Of 9 crystals of space group P-1, which reaches a band gap of 2.477 eV, within 0.100 eV? Calculations with PBEsol in VASP answer this, one candidate at a time.

Values of the volume per atom, taken from earlier calculations, are listed for all candidates.

| candidate | volume per atom (Å³) |
|---|---|
| CsP2H5O8 | 12.2 |
| SrGe2O5 | 12.0 |
| TiGeSn2O8 | 11.0 |
| AgAu4 | 16.9 |
| PdPtAs4 | 19.5 |
| MnAs4 | 17.8 |
| KNaGa2O4 | 11.4 |
| Hf2SiGeO8 | 10.4 |
| TiNbSbO6 | 12.2 |

Among crystals of space group P-1, those with a larger volume per atom have mostly had a smaller band gap in earlier results, and the search uses this.

Starting with MnAs4 gives a band gap of 0.000 eV. The result lies below the target, so TiNbSbO6 is tried next, as its volume per atom is smaller (12.2 Å³). It gives 2.294 eV. Drawing a straight line through the two most recent results points to a volume per atom of roughly 11.8 Å³. Among the candidates left, SrGe2O5 lies closest, at 12.0 Å³, and its calculation returned 2.463 eV. This is within the tolerance, and the search stops at this crystal after three runs.